Target: minimum direct gap of TlPt2S3 (P-3m1) equal to 1.081 eV within 0.008 eV, varying biaxial strain in the (0001) plane. Method PBE, code VASP. There are no runs outside -1.5, -0.75, 0, +0.75 and +1.5 %, so intermediate settings cannot be checked.

The initial calculation at +1.5 % gives 0.942 eV.

Result of the first run is too low, and it was taken at the outermost setting. The search therefore continues on the only side left, with 0 %, giving 1.022 eV.

That step went the right way but not far enough, so next is −0.75 %: 1.062 eV.

Not far enough yet, so further along at −1.5 %. Result: 1.101 eV.

Neither −1.5 % nor −0.75 % gets within the tolerance, although the two are neighbours and their results enclose 1.081 eV. Closest: −0.75 % (1.062 eV). If the value varied linearly between them, the target would be reached at about −1.12 %.

The table below lists every run from this procedure in the order it was carried out.

| strain (%) | minimum direct gap (eV) |
|---|---|
| 1.5 | 0.942 |
| 0 | 1.022 |
| −0.75 | 1.062 |
| −1.5 | 1.101 |